Among 10 crystals of space group P-43m, the one with an elastic constant C44 of 75.08 GPa, within 2.00 GPa, is sought. Candidates are calculated one after another with MACE-MPA-0, using MACE.

The table below lists the mean nearest-neighbour distance of each candidate as obtained in earlier calculations.

\begin{tabular}{lr}
\hline
candidate & mean nearest-neighbour distance (Å) \\
\hline
Zn4TeSe3 & 2.53 \\
GaB3Sb4 & 2.36 \\
Na3LiI4 & 2.94 \\
In4As3N & 2.40 \\
Mg4Cu4AsP3 & 2.52 \\
Mg3Pd3P4 & 2.48 \\
In4Sb3As & 2.77 \\
In7Ag4Sn & 2.91 \\
TaAu3S4 & 2.44 \\
Ge5C3 & 2.09 \\
\hline
\end{tabular}

Previous results for crystals of space group P-43m show mean nearest-neighbour distance and elastic constant C44 varying in opposite directions in most cases, those with a larger mean nearest-neighbour distance having a lower elastic constant C44. This was used to direct the search.

The search begins with In4Sb3As, which gives 26.23 GPa. To raise the result, a candidate with a smaller mean nearest-neighbour distance is selected: Ge5C3 (2.09 Å), giving 76.45 GPa. This crystal is therefore the one sought.